Calculations with MACE-MPA-0+D3(BJ) in MACE 0.3.16 are used to find the share of Cd replaced by Mg at which the volume per atom of ZnCdO2 (P3m1) comes to 13.1 Å³, to within 0.1 Å³. Calculations are available only at 0, 25, 50, 75 and 100 %.

At 100 %, the starting point, the calculation gives 12.0 Å³. A value that is too low at the very edge of the range leaves only one direction open. Accordingly, 50 % is tried next, with a result of 13.1 Å³. With this result inside the tolerance, the search is complete after two runs.